Finding the biaxial strain in the (001) plane that gives KLaRu2O6 (P4/mmm) a desired in-plane stress

At which biaxial strain in the (001) plane does the in-plane stress of KLaRu2O6 (P4/mmm) come to 3.2 GPa, within a tolerance of 0.8 GPa? To answer this, a series of PET-OMat-S calculations was run in UPET 0.3.1. Calculations are available only at -3, -1.5, +1.5 and +3 %, so the answer can be given only in terms of these settings.

The search begins at −1.5 %, where the calculation yields −4.4 GPa. It is established that more stretching needs more tensile stress. As the value found up to this point is too low, the search continued at +1.5 %, where the calculation gave 3.6 GPa.

This lies within the tolerance of the target, and the search therefore ends here. If one interpolates between the runs, exactly 3.2 GPa is expected at about +1.35 %.